**Picking a crystal from crystals of space group P-3m1 by its maximum zone-centre phonon frequency without LO shift**

Target: a maximum zone-centre phonon frequency without LO shift of 243.9 cm⁻¹, with a tolerance of 20.0 cm⁻¹. Candidates: 11 crystals of space group P-3m1. Each is calculated in turn with SevenNet-l3i5 in SevenNet. The mean atomic mass of each candidate is already known and listed below:

| candidate | mean atomic mass (u) |
|---|---|
| GaIn2Sb3 | 111 |
| Ba2SrTi3O9 | 43 |
| Cr3NiAs4 | 64 |
| NiRu5 | 94 |
| TiAl4C4 | 23 |
| Ti3Cr3Al2C4 | 33 |
| Ce2SnO6 | 55 |
| Cs4NbPtF12 | 58 |
| Na2AlGaO4 | 26 |
| TiTa2Co9 | 78 |
| ScGaCu2O4 | 38 |

Earlier results for crystals of space group P-3m1 point to a trend. A higher mean atomic mass mostly comes with a lower maximum zone-centre phonon frequency without LO shift, so we pick candidates accordingly. For TiTa2Co9, the first crystal calculated, the maximum zone-centre phonon frequency without LO shift is 273.9 cm⁻¹. That result is too high, so a crystal with a higher mean atomic mass comes next: NiRu5, whose mean atomic mass is 94 u. It gives 251.2 cm⁻¹. This crystal meets the target, and the search ends after two runs.